Goal: find which of 12 films with (0001) faces has a surface energy of 0.9 J/m², within 0.1 J/m². The surface energy is calculated for one candidate at a time with PET-MAD-S 1.6 in UPET.

Known mean nearest-neighbour distance of the candidates, taken from earlier calculations:

| candidate | crystal structure | film | mean nearest-neighbour distance (Å) |
|---|---|---|---|
| Mg(0001) | hcp | 15.5 Å | 3.19 |
| CuAu2(0001) | P-3m1 | 20.1 Å | 2.66 |
| In2O3(0001) | R-3c | 14.6 Å | 2.09 |
| Mg2PtSn(0001) | P6_3/mmc | 12.6 Å | 2.73 |
| Fe(0001) | hcp | 5.8 Å | 2.33 |
| AlMoSi(0001) | P3_212 | 11.0 Å | 2.57 |
| Al(0001) | hcp | 7.0 Å | 2.82 |
| ScZn3(0001) | P6_3/mmc | 8.8 Å | 2.68 |
| GaP(0001) | R-3m | 19.1 Å | 2.32 |
| ZnPd3(0001) | P6_3/mmc | 6.8 Å | 2.68 |
| CaMg2Sb2(0001) | P-3m1 | 15.2 Å | 2.89 |
| Na3Bi(0001) | P6_3/mmc | 8.4 Å | 3.27 |

In films with (0001) faces, mean nearest-neighbour distance is a useful guide, since earlier results mostly pair a larger mean nearest-neighbour distance with a lower surface energy.

First candidate: AlMoSi(0001), with a surface energy of 2.3 J/m². Since the value is too high, Mg(0001) is tried next for its larger mean nearest-neighbour distance of 3.19 Å. It gives 0.6 J/m². To raise the result, the next crystal has a smaller mean nearest-neighbour distance: CaMg2Sb2(0001), at 2.89 Å. Its calculation gives 0.6 J/m². Since the value is too low, Mg2PtSn(0001) is tried next for its smaller mean nearest-neighbour distance of 2.73 Å. It gives 1.1 J/m². The last two results give a linear estimate of about 2.79 Å for the mean nearest-neighbour distance. Among the remaining crystals Al(0001) is closest, at 2.82 Å. It gives 0.9 J/m². The search ends here, with this crystal as the answer.